The question is which of 9 crystals that contain indium has a band gap of 0.9 eV, within 0.1 eV. The band gap is calculated for one candidate at a time with TPSS in VASP. Already known for each candidate is the mean atomic mass, as listed here:

\begin{tabular}{lr}
\hline
candidate & mean atomic mass (u) \\
\hline
InWO4 (Cmmm) & 60.4 \\
Ga5InN6 (Pm) & 45.6 \\
InBN2 (R3m) & 38.4 \\
AlInAsP (P3m1) & 61.9 \\
YInN2 (R3m) & 57.9 \\
Sc5InN6 (P-6m2) & 35.3 \\
InIrBi (half-Heusler) & 172.0 \\
Al3InO6 (C2/m) & 29.2 \\
Ga3InN4 (P3m1) & 47.5 \\
\hline
\end{tabular}

Among crystals that contain indium, band gap mostly falls as mean atomic mass rises according to earlier results. This trend was used to pick the next candidate. InIrBi was calculated first and gives 0.0 eV. This is too low, so a crystal with a lower mean atomic mass is taken next: AlInAsP, with a mean atomic mass of 61.9 u. It gives 0.9 eV. A value of 0.9 eV is found for AlInAsP, which meets the target. Two runs were made.